A worked search: matching a target maximum atomic spin moment among films with (010) faces that contain platinum

Our question: among 9 films with (010) faces that contain platinum, which one has a maximum atomic spin moment of 1.97 μB, to within 0.09 μB? Each candidate is calculated separately with PBEsol in VASP 6.6.1. From earlier calculations, we already know the density of states near the Fermi level of each candidate. They are listed here.

| candidate | crystal structure | film | DOS within 0.2 eV of the Fermi level (states/eV per atom) |
|---|---|---|---|
| CoNiPt(010) | Imm2 | 3.6 Å | 1.522 |
| CoCu5Pt(010) | Cm | 3.9 Å | 0.765 |
| CoNi2Pt2(010) | Imm2 | 7.2 Å | 1.392 |
| Fe2Co2NiPt(010) | Amm2 | 3.6 Å | 1.388 |
| Co3PdPt2O6(010) | C2/m | 12.7 Å | 0.383 |
| CoPt2Rh(010) | C2/m | 5.4 Å | 1.702 |
| Al3CoNiPt(010) | Amm2 | 4.1 Å | 0.733 |
| NiCu2Pt(010) | Cm | 4.0 Å | 0.932 |
| Fe3NiPdPt(010) | Amm2 | 7.4 Å | 0.919 |

When we look at earlier results for films with (010) faces that contain platinum, a higher density of states near the Fermi level tends to go with a larger maximum atomic spin moment. That gives us a sensible way to choose. We start with Al3CoNiPt(010). The calculation gives 0.00 μB. We are below the target, so we go to CoPt2Rh(010), whose density of states near the Fermi level of 1.702 states/eV per atom is higher. This gives 2.07 μB. From a linear estimate through the last two points, the target lay near a density of states near the Fermi level of 1.655 states/eV per atom. The nearest candidate left was CoNiPt(010), with 1.522 states/eV per atom. Its result was 1.96 μB. This is within the tolerance of the target, so this crystal is the one we were looking for.